Pressure and the mean nearest-neighbour distance of TaNb6N7 (R-3): locating a target value

Find the pressure for which the mean nearest-neighbour distance of TaNb6N7 (R-3) equals 2.144 Å, within 0.001 Å. The calculations use PBEsol and run in the unnamed plane-wave code. Calculations are available only at 0, 3, 6 and 9 GPa.

First, a run at 0 GPa. This gives 2.149 Å.

We have a value that is too high. It is known that pressure usually brings the atoms closer together. This points to 6 GPa as the next setting. That run gives 2.139 Å.

A linear estimate from the last two runs gives about 3.0 GPa. The nearest available setting is 3 GPa. There we get 2.144 Å.

This meets the target of 2.144 Å within the tolerance. The search took three runs.